### Searching crystals of space group Pm-3m that contain oxygen for a target effective electron mass

There are 10 crystals of space group Pm-3m that contain oxygen to choose from. We want one with an effective electron mass of 0.504 mₑ, give or take 0.010 mₑ. We calculate one candidate at a time with PBE in GPAW. Below is the band gap of each candidate. These numbers are from earlier calculations.

```json
[
  {"candidate": "Li8TeO3", "band gap (eV)": 1.70},
  {"candidate": "Ba4Se3O", "band gap (eV)": 1.36},
  {"candidate": "Li8Te3O", "band gap (eV)": 1.53},
  {"candidate": "Na3AgO", "band gap (eV)": 0.34},
  {"candidate": "Ba3SrO4", "band gap (eV)": 2.20},
  {"candidate": "Mg3CdO4", "band gap (eV)": 1.07},
  {"candidate": "BaSr3O4", "band gap (eV)": 2.57},
  {"candidate": "Na3IO", "band gap (eV)": 2.01},
  {"candidate": "Na3ClO", "band gap (eV)": 2.06},
  {"candidate": "Na3BrO", "band gap (eV)": 1.89}
]
```

For crystals of space group Pm-3m that contain oxygen, earlier results show that the band gap and the effective electron mass mostly rise together. So a larger band gap points to a larger effective electron mass. I chose candidates with this in mind.

For Na3BrO, the first candidate, we get 0.303 mₑ.

This is too low. So we pick a crystal with a larger band gap: BaSr3O4, with 2.57 eV. It gives 0.520 mₑ.

The result is above the target. The next candidate should have a smaller band gap. We choose Ba3SrO4, at 2.20 eV. It gives 0.498 mₑ.

This result is within the tolerance, so the search is over. This is the crystal we wanted.